## Screening crystals of two elements by mean nearest-neighbour distance

Target: a mean nearest-neighbour distance of 2.64 Å, within 0.05 Å. Candidates: 9 crystals of two elements. Method: r2SCAN+D3(BJ) in VASP, one calculation per candidate.

The mean atomic mass of each candidate is already known and is listed below.

```
candidate            mean atomic mass (u)
K2S (antifluorite)                  36.75
GeF4 (C2/c)                         29.72
LaI3 (R-3)                         129.90
GaTe (NiAs type)                    98.66
AlN (wurtzite)                      20.49
RbBi2 (cubic Laves)                167.81
Li2S (rutile)                       15.31
SnS2 (Ibam)                         60.94
CdI2 (P6_3mc)                      122.07
```

Among crystals of two elements, a higher mean atomic mass has mostly gone with a larger mean nearest-neighbour distance in earlier results. That is used here to pick candidates. For the first candidate, CdI2, the calculated mean nearest-neighbour distance is 3.00 Å. The result is above the target. Moving to a lower mean atomic mass, we try GaTe (98.66 u), which gives 2.93 Å. Too high, so the next pick has a lower mean atomic mass. That is SnS2, at 60.94 u, and it comes out at 2.42 Å. The search ends without a match. Based on the results so far and the rule guiding the search, the wanted crystal should have a mean atomic mass between 60.94 u and 98.66 u, but none of the untried candidates falls in that range. The closest result was SnS2's, at 2.42 Å. This took three runs in total.